Which of 10 crystals of space group C2/m has a minimum direct gap of 4.653 eV, within 0.100 eV? The minimum direct gap is calculated for one candidate at a time, with LAK in VASP. All geometries had been relaxed with PBEsol prior to the calculations reported here. For every candidate, the mean atomic mass is known in advance and given below.

| candidate | mean atomic mass (u) |
|---|---|
| Ge2OF5 | 32.03 |
| K2BaSnO4 | 49.78 |
| Sc4GeO8 | 29.27 |
| CdPb5Te6 | 159.50 |
| KCu3S2 | 48.98 |
| TiSn3O8 | 44.33 |
| YGaInN3 | 52.58 |
| Pb2OF5 | 65.67 |
| AlGaO3 | 28.94 |
| Sn2OF5 | 43.55 |

For crystals of space group C2/m, earlier results suggest that the mean atomic mass and the minimum direct gap tend to move in opposite directions. Candidates with a higher mean atomic mass are therefore expected to have a smaller minimum direct gap. We start with CdPb5Te6, which gives 1.395 eV. This is too low, so a crystal with a lower mean atomic mass is tried next: Pb2OF5, whose mean atomic mass is 65.67 u. It gives 1.892 eV. Too low. A lower mean atomic mass should help, so AlGaO3 (28.94 u) comes next and yields 4.665 eV. The result is close enough to 4.653 eV, so this crystal is the one the search was looking for.